At which pressure does the mean nearest-neighbour distance of Mg2TiGeO6 (R3) come to 1.892 Å, within 0.002 Å? We answer this with rigid-ion Morse runs in LAMMPS. The setup allows runs at 0, 5, 10, 15 and 20 GPa and at no other settings.

At 0 GPa the calculation returns 1.904 Å. The current value is too high. Because pressure usually brings the atoms closer together, the search continues with 10 GPa and gets 1.879 Å.

We fit a straight line to the last two runs, which hits the target near 4.8 GPa. The run at 5 GPa, closest to that, gives 1.891 Å. The result falls within the tolerance, and the search ends.